### Which biaxial strain in the (100) plane gives Al2Ga2SnO8 (C2/m) the wanted mean nearest-neighbour distance

At which biaxial strain in the (100) plane does the mean nearest-neighbour distance of Al2Ga2SnO8 (C2/m) reach 1.832 Å, within 0.001 Å? We answer this with r2SCAN calculations in the unnamed code. We can run calculations only at -1, 0, +1 and +2 %.

A first run at 0 % returns 1.839 Å. The value so far is too high. Since stretching a crystal usually moves its atoms apart, the search moves to -1 %, which gives 1.832 Å. The target of 1.832 Å is met within the tolerance, so no further run is needed.